This study seeks the thickness of a film with (10-10) faces that brings the mean nearest-neighbour distance of CdSe (wurtzite) to 2.622 Å, within 0.001 Å, by means of PET-OMat-S+D3(BJ) calculations with UPET. Calculations could be carried out only at 3.7, 7.5, 11.2 and 14.9 Å.

We begin at 11.2 Å, which gives 2.613 Å. The value lies below the target. To establish the direction of change, a second run at 14.9 Å is made, giving 2.622 Å. The value thus meets the target of 2.622 Å within the stated tolerance, and the search ends here after two runs.